## Search among crystals that contain antimony for a target bulk modulus

To find which of 11 crystals that contain antimony reaches a bulk modulus of 50 GPa within 2 GPa, we ran LDA calculations in the unnamed code, one candidate at a time. Values of formation energy for all candidates were available from earlier calculations:

| candidate | structure | formation energy (eV/atom) |
|---|---|---|
| In4SbP3 | P-43m | −0.1417 |
| In4SbN3 | P-43m | 0.1971 |
| In4Bi3Sb | P-43m | 0.0188 |
| AlGa3SbAs3 | Pmm2 | −0.2652 |
| In4SbAs3 | P-43m | −0.1537 |
| AlGa4In3Sb8 | R3m | −0.0816 |
| NaSbO3 | cubic perovskite | −1.7412 |
| In4Sb3P | P-43m | −0.0826 |
| GaIn3SbP3 | R3m | −0.1621 |
| AlGa3SbP3 | Pmm2 | −0.3141 |
| Ga2In2SbP3 | Cmm2 | −0.1903 |

We used a trend from earlier results for crystals that contain antimony: those with a higher formation energy mostly have a lower bulk modulus.

The search began with Ga2In2SbP3. Its bulk modulus was 69 GPa.

The value was above the target. We moved to a higher formation energy and took In4Bi3Sb (0.0188 eV/atom), which gave 41 GPa.

Joining the last two results by a straight line gave a formation energy of about −0.0484 eV/atom. We took AlGa4In3Sb8, the nearest remaining candidate at −0.0816 eV/atom, and got 51 GPa.

This was the crystal we were looking for, so the search ended after three runs.